# A search for a target band gap of SnSiO4 (C2) by adjusting the biaxial strain in the (010) plane

The question here is which biaxial strain in the (010) plane brings the band gap of SnSiO4 (C2) to 2.385 eV within 0.010 eV. It is answered with PBE calculations in VASP. At settings other than -2.4, -1.2, 0, +1.2 and +2.4 %, no runs could be done.

We start at 0 %, which gives 2.444 eV. This lies above the target. To find out which way to go, a second run is made at +2.4 %, and it gives 2.338 eV. From a straight line through the last two runs, the target should be reached near +1.3 %. The run at +1.2 %, the nearest available setting, gives 2.392 eV. The result lies close enough to 2.385 eV to count as a match, and the search stopped here.